This search goes through 12 crystals of space group P-6m2 that contain boron looking for a volume per atom of 15.0 Å³, within 0.6 Å³. We run PBE in VASP on one candidate at a time.

Below is the mean atomic mass for every candidate, known before the search starts.

| candidate | mean atomic mass (u) |
|---|---|
| AlSi2B | 23.49 |
| Sc2BP3 | 32.27 |
| NaLiB2 | 12.89 |
| Sc3B2Br3 | 49.52 |
| Zr3TiB4 | 45.60 |
| LiB7 | 10.33 |
| PtReB | 130.70 |
| B2SbI3 | 87.35 |
| PdB4 | 29.93 |
| BeB | 9.91 |
| AlSiB | 21.96 |
| B2C | 11.21 |

For crystals of space group P-6m2 that contain boron, past results suggest that a larger volume per atom usually comes with a higher mean atomic mass. We pick candidates with that in mind.

The search opens with Zr3TiB4. Its volume per atom is 13.0 Å³.

The result is below the target, so the next pick has a higher mean atomic mass. That is B2SbI3, with 87.35 u, and it gives 29.3 Å³.

From the last two points, a straight line suggests a mean atomic mass of about 50.72 u. We picked Sc3B2Br3, the closest remaining candidate at 49.52 u, and got 21.2 Å³.

Here is where things stand: no remaining candidate has a mean atomic mass between 45.60 u and 49.52 u, which is the window the results and the search rule point to. The nearest value we found was 13.0 Å³, for Zr3TiB4. That closes the search.